12 crystals of three elements. Looking for a Young's modulus of 58.1 GPa (within 8.0 GPa). One calculation per candidate, optB88-vdW in CP2K. The table lists the volume per atom for each candidate. These values come from earlier calculations.

```
candidate	structure	volume per atom (Å³)
Na2ClF	P4/mmm	18.244
Ca2AsBr	P-6m2	33.297
SrSnO3	cubic perovskite	13.987
Ge3I5Br	P3m1	36.548
ZrPdSn	half-Heusler	22.119
Bi2Te2Se	R-3m	34.612
NbWMo6	Pmmm	16.220
WMo3S8	Imm2	18.486
LiInSi	half-Heusler	20.871
ZnSiN2	P3m1	10.803
WMo3Te8	P-6m2	27.256
TaReS4	P-6m2	18.780
```

For crystals of three elements, a larger volume per atom mostly goes with a lower Young's modulus. That is from earlier results. We use it to pick the next candidate.

First calculation, WMo3S8: 92.1 GPa. Too high. Next comes LiInSi, whose volume per atom is larger at 20.871 Å³. Its result is 92.2 GPa. LiInSi moved away from the target, against the rule of thumb. So volume per atom is not all that counts. Search continues. Over target, so larger volume per atom next. Candidate ZrPdSn, volume per atom 22.119 Å³. Result: 137.0 GPa. Result for ZrPdSn went the wrong way. Volume per atom alone does not decide it. Continuing. Over target, so larger volume per atom next. Candidate Ca2AsBr, volume per atom 33.297 Å³. Result: 28.0 GPa. Linear estimate: volume per atom near 30.210 Å³. Nearest remaining candidate is WMo3Te8, at 27.256 Å³. Got 59.9 GPa. This crystal is the one we wanted. Search done after five runs.